At which pressure does the volume per atom of K2AgSbBr6 (Fm-3m) reach 34.28 Å³, within 0.20 Å³? Calculations with SevenNet-l3i5 in SevenNet 0.13.0 answer this. The accessible settings are limited to 0, 1, 2, 3 and 4 GPa.

Starting at 0 GPa gives 35.59 Å³. So far the value is too high, and pressure lowers the volume per atom. This points to 1 GPa, which gives 34.20 Å³. The result is within the tolerance, so the search stops here, after two runs.